Which of 12 crystals that contain magnesium has a band gap of 3.261 eV, within 0.100 eV? The band gap is calculated with PBE in Quantum ESPRESSO 7.5, one candidate at a time. The formation energy of every candidate has been calculated before. These values appear in the table.

```json
[
  {"candidate": "MgZn2CdO4", "structure": "R3m", "formation energy (eV/atom)": -1.5725},
  {"candidate": "MgZn3Se2S2", "structure": "P3m1", "formation energy (eV/atom)": -0.8652},
  {"candidate": "MgHfO3", "structure": "Cmce", "formation energy (eV/atom)": -3.1201},
  {"candidate": "MgZn7S8", "structure": "P3m1", "formation energy (eV/atom)": -0.8856},
  {"candidate": "SrMgZnN2", "structure": "P2/c", "formation energy (eV/atom)": -0.4902},
  {"candidate": "MgCd2PbO4", "structure": "Amm2", "formation energy (eV/atom)": -1.3078},
  {"candidate": "MgCuPI", "structure": "Pmm2", "formation energy (eV/atom)": -0.2929},
  {"candidate": "LaMgGa", "structure": "P-62m", "formation energy (eV/atom)": -0.4887},
  {"candidate": "Li3Mg2In2Ni", "structure": "P-4m2", "formation energy (eV/atom)": -0.2377},
  {"candidate": "Na4MgZnSi2O8", "structure": "P1", "formation energy (eV/atom)": -2.2935},
  {"candidate": "Mg2CdO3", "structure": "P3m1", "formation energy (eV/atom)": -2.0219},
  {"candidate": "MgHgAsBr", "structure": "P3m1", "formation energy (eV/atom)": -0.4596}
]
```

For crystals that contain magnesium, formation energy and band gap mostly move in opposite directions in earlier results. A higher formation energy thus points to a smaller band gap. This rule is limited to crystals that contain magnesium. We start with Li3Mg2In2Ni, which gives 0.000 eV. The result is below the target, so we pick a crystal with a lower formation energy. This is MgHfO3, with −3.1201 eV/atom. It yields 3.289 eV. Its result meets the target of 3.261 eV. This crystal is the answer.